At which biaxial strain in the (11-20) plane does the mean nearest-neighbour distance of LiO (P6_3/mmc) come to 1.789 Å, to within 0.001 Å? Calculations with r2SCAN in the unnamed plane-wave code are used to find out. Calculations are available only at the following settings: -1, 0, +1 and +2 %.

The first run, at 0 %, gives 1.783 Å.

The current result is too low. Since stretching a crystal usually moves its atoms apart, the next run uses +1 %, on the side this indicates. It gives 1.786 Å.

The linear estimate is +2.0 %. The next run is therefore at +2 %, and it gives 1.789 Å.

This meets the target of 1.789 Å within the tolerance, and the search stops here.